# Ionisation energy of SiGe (zinc blende) as a function of thickness of a hydrogen-capped film with (110) faces

At which thickness of a hydrogen-capped film with (110) faces does the ionisation energy of SiGe (zinc blende) come to 4.845 eV, within 0.030 eV? Calculations with optB88-vdW, performed in CP2K 2026.2, are used to answer this. All crystal structures had been relaxed with PBEsol before the present calculations were made. Only the following settings can be evaluated: 3.9, 7.8, 11.8 and 15.7 Å.

An initial run is made at 15.7 Å and gives 4.723 eV.

The first run used the setting at one end of the available range, and its result was too low. Only settings on one side therefore remain, and the next run uses 7.8 Å. It gives 4.863 eV. The result agrees with the target of 4.845 eV within the tolerance, so no further runs are needed.